The task was to find a crystal with a minimum direct gap of 1.7 eV, within 0.1 eV, among 10 crystals that contain aluminium. Calculations used PBE+D3(BJ) in GPAW, one crystal after another. Earlier work had computed the mean nearest-neighbour distance for all candidates. The values follow.

```
candidate            mean nearest-neighbour distance (Å)
Al2AsP (Pmn2_1)                                     2.38
Al2SeS (Cm)                                         2.36
AlGa2InSe4 (P3m1)                                   2.52
Al8Te2Se5S (P3m1)                                   2.49
Al3InSb2As2 (P-4m2)                                 2.57
AlClO (Pmmn)                                        2.02
Al2SbAs (Pmn2_1)                                    2.51
AlInSbP (P3m1)                                      2.49
AlGa4InAs6 (Cm)                                     2.47
Al2AsP (P-4m2)                                      2.39
```

We relied on a trend seen in crystals that contain aluminium. Where the mean nearest-neighbour distance was larger, the minimum direct gap was mostly smaller. The next candidate was picked on that basis. Al8Te2Se5S was calculated first. The minimum direct gap was 1.3 eV. Below the target. A crystal with a smaller mean nearest-neighbour distance was needed. We took AlGa4InAs6 (2.47 Å), which gave 0.5 eV. AlGa4InAs6 did not follow the rule. Its result moved away from the target. Mean nearest-neighbour distance alone did not decide the outcome. We continued. Since the result was too low, we chose Al2AsP (Pmn2_1), with a smaller mean nearest-neighbour distance of 2.38 Å. It gave 1.4 eV. The linear estimate gave a mean nearest-neighbour distance of about 2.35 Å. Al2SeS, at 2.36 Å, was the nearest candidate left. Its result was 1.6 eV. This was the one. It met the target of 1.7 eV, and the search ended after four runs.